**Searching crystals of three elements for a given minimum direct gap**

Which of these 14 crystals of three elements reaches a minimum direct gap of 4.334 eV, within 0.200 eV? We find out by running MS2 in GPAW 26.7.0 on one candidate after another.

We start from known values. Earlier calculations give the following mean nearest-neighbour distances:

```
candidate                  mean nearest-neighbour distance (Å)
ScIn3N4 (P-43m)                                          2.125
SrSiO3 (cubic perovskite)                                1.987
ZnCd2Se3 (I-4m2)                                         2.554
CsAuSe (Cmcm)                                            2.846
Li2GeTe3 (Imm2)                                          2.614
NbRhSn (half-Heusler)                                    2.658
GaAlP2 (R3m)                                             2.371
LiGaSi (half-Heusler)                                    2.547
InAlSb2 (P3m1)                                           2.707
BC2N (P222_1)                                            1.546
SiGeO4 (F-43m)                                           1.634
KNbO3 (R3m)                                              2.060
Cs2SiF6 (Fm-3m)                                          2.042
InB3As4 (P-43m)                                          2.195
```

For crystals of three elements, earlier results suggest a simple rule: a larger mean nearest-neighbour distance mostly means a smaller minimum direct gap. We follow it here.

The first candidate, SrSiO3, comes out at 3.919 eV. Since the result is below the target, we pick SiGeO4, with a smaller mean nearest-neighbour distance of 1.634 Å. Result: 4.468 eV. So this is the crystal we wanted, and the search ends here.